We want to find which of 13 films with (110) faces has an electron affinity of 3.3 eV, within 0.1 eV. We calculate the electron affinity for one candidate at a time with PBEsol in GPAW 26.7.0. For the geometry, we rely on a prior relaxation with r2SCAN.

The following table shows the band gap of the candidates, which earlier calculations provide.

```
candidate        crystal structure    film  band gap (eV)
Rb2SiF6(110)                 Fm-3m  12.2 Å            6.7
SnSiO4(110)                 C222_1   5.1 Å            2.7
Pb2SeS(110)                 P4/mmm  12.0 Å            1.2
MgPb2Te2Se(110)               I4mm   9.4 Å            0.7
LiCl(110)                rock salt  19.7 Å            5.2
Li3ICl2(110)                I4/mmm   8.2 Å            5.0
BeSiAs2(110)                 I-42d   3.8 Å            1.3
NaI(110)                 rock salt  11.3 Å            3.1
Na2Se(110)            antifluorite   4.8 Å            2.2
LiInO2(110)               I4_1/amd   6.1 Å            1.6
NaLuSeS(110)                I4_1md  11.9 Å            2.1
GaAs(110)              zinc blende   6.1 Å            0.3
MgTe(110)                rock salt   4.2 Å            1.5
```

Earlier results for films with (110) faces show that those with a larger band gap mostly have a smaller electron affinity. I use this to guide the choice.

We start with Li3ICl2(110), whose electron affinity comes out at 1.4 eV. Since the last value is too low, the next candidate is Na2Se(110), with a smaller band gap of 2.2 eV. We obtain 2.2 eV. Because the result is too low, we move to a smaller band gap and choose MgPb2Te2Se(110) (0.7 eV). Its result is 3.9 eV. Drawing a straight line through the last two points, we find the target at a band gap of roughly 1.2 eV. We choose Pb2SeS(110), whose band gap of 1.2 eV lies closest, and obtain 3.3 eV. That is close enough to 3.3 eV, and the search ends with this crystal.